**Matching a target mean nearest-neighbour distance among crystals that contain oxygen**

Here we search 13 crystals that contain oxygen for a mean nearest-neighbour distance of 1.09 Å, to within 0.05 Å. Each candidate is calculated in turn with rVV10, using the unnamed plane-wave code. Already known for all candidates is the mean atomic mass, listed below.

| candidate | structure | mean atomic mass (u) |
|---|---|---|
| LaNbPb2O6 | Pmm2 | 74.22 |
| Ga2Ge2O5 | P-3m1 | 40.52 |
| H9C14NO | P2_1/c | 8.29 |
| ZnCdO2 | P4/mmm | 52.45 |
| H10C15O2 | P-1 | 8.23 |
| H4CN2O | Pnma | 7.51 |
| NiO | rock salt | 37.35 |
| ReMoO6 | Amm2 | 47.27 |
| PtO2 | CdI2 type | 75.69 |
| MoTeO6 | Pm | 39.94 |
| Pb2Sb2O5 | P-3m1 | 81.99 |
| H12C22SN2O2 | P-1 | 9.45 |
| CuSnO2 | P4mm | 53.56 |

The choice is guided by a trend seen earlier for crystals that contain oxygen: those with a higher mean atomic mass tend to have a larger mean nearest-neighbour distance.

First up is ReMoO6, which gives 1.82 Å. That is too high, so a crystal with a lower mean atomic mass is next: H4CN2O, whose mean atomic mass is 7.51 u. It gives 1.09 Å. That matches 1.09 Å closely enough, so this crystal is the one.